Calculations with MACE-MPA-0, done in MACE, are used to find the biaxial strain in the (100) plane at which the density of Ga2AsP (P-4m2) comes to 4.553 g/cm³, within a tolerance of 0.005 g/cm³. For reference, the available settings are -0.5, 0, +0.5 and +1 %, and no others.

We begin at −0.5 %, which gives 4.613 g/cm³. A value that is too high calls for a change of setting, and stretching a crystal usually lowers its density. The next choice is +0.5 %, with a result of 4.552 g/cm³. The value is now close enough to 4.553 g/cm³, and the search ends after two runs. Between the runs made, 4.553 g/cm³ is reached at about +0.484 %, according to an interpolation.